Among 11 crystals of space group R-3m, we look for one whose minimum direct gap equals 1.39 eV, within 0.08 eV, calculating one candidate after another with r2SCAN in VASP 6.6.1. All calculations use structures relaxed beforehand with r2SCAN+D3(BJ). For all candidates, the mean atomic mass is available beforehand, as listed below.

```
candidate  mean atomic mass (u)
HfSe2                     112.1
SnSe2                      92.2
In2S3                      65.2
In2Se3                     93.3
Bi2Te2Se                  150.4
CdCl2                      61.1
ZrNCl                      46.9
TiS2                       37.3
Bi2Te2S                   141.0
ZrS2                       51.8
Sb2Te3                    125.3
```

Earlier results for crystals of space group R-3m show that those with a higher mean atomic mass mostly have a smaller minimum direct gap. This guides the choice of the next candidate. A calculation on Bi2Te2Se opens the search and returns 0.52 eV. Too low, so we turn to Sb2Te3, whose mean atomic mass of 125.3 u is lower. It gives 0.29 eV. Contrary to the rule of thumb, Sb2Te3 lands further from the target, which shows that the mean atomic mass is not the only factor. We continue. Since the value is too low, the next choice is SnSe2, with a lower mean atomic mass of 92.2 u. The calculation returns 0.82 eV. We next calculate CdCl2, whose mean atomic mass of 61.1 u lies nearest to the estimate of about 56.6 u from a straight line through the last two results. It gives 4.32 eV. This is too high, so the next candidate has a higher mean atomic mass: In2S3, at 65.2 u. It gives 1.41 eV. With this result, the crystal matches the target, and the search finishes.